## Finding a crystal with a wanted surface energy among films that contain magnesium

Here we look for a crystal with a surface energy of 0.91 J/m², within 0.07 J/m², among 12 films that contain magnesium. One candidate at a time is calculated with PET-MAD-S 1.6+D3(BJ) using UPET. The table below collects the mean nearest-neighbour distance for all candidates, known from earlier calculations.

| candidate | crystal structure | film | mean nearest-neighbour distance (Å) |
|---|---|---|---|
| MgSiO3(10-11) | R-3 | 15.6 Å | 1.78 |
| Ba2MgSO6(110) | Fm-3m | 8.2 Å | 1.93 |
| MgTa2O6(110) | Pmn2_1 | 8.9 Å | 1.87 |
| Mg2Ge(111) | antifluorite | 14.8 Å | 2.72 |
| MgSiN2(010) | Pna2_1 | 6.5 Å | 1.77 |
| Mg2HgTe2Se(100) | Imm2 | 9.0 Å | 2.67 |
| Mg2CdO3(100) | C2/m | 6.6 Å | 2.11 |
| MgNb2S4(001) | Pnnm | 5.0 Å | 2.39 |
| MgZnF4(100) | Cmmm | 13.4 Å | 1.96 |
| Mg2SiSnN4(100) | I-4 | 7.1 Å | 1.85 |
| BaMgC2O6(11-20) | R-3m | 7.6 Å | 1.49 |
| Sr4MgZnN4(100) | Cmmm | 10.8 Å | 2.15 |

Since earlier results for films that contain magnesium show that a larger mean nearest-neighbour distance mostly comes with a lower surface energy, the mean nearest-neighbour distance gives us a hint about where to look. As a first try, MgNb2S4(001) gives 1.67 J/m². Because the result is too high, we choose Mg2Ge(111), whose mean nearest-neighbour distance of 2.72 Å is larger. Its result is 0.87 J/m². Here we have found the crystal we wanted, after two runs.